I look for the share of Si replaced by Ge that gives SiC (zinc blende) a Young's modulus of 357.46 GPa, within 4.00 GPa. Method: PET-OMAD-S, run in UPET. Runs are possible at 0, 25, 50, 75 and 100 % only.

Starting point 50 %. Result: 373.01 GPa. Too high. One run does not show which way to go, so I try 100 %. It gives 334.98 GPa. A straight line through the last two runs reaches the target at about 70 %. The nearest setting available is 75 %, which gives 355.00 GPa. That is within the tolerance, so I stop here.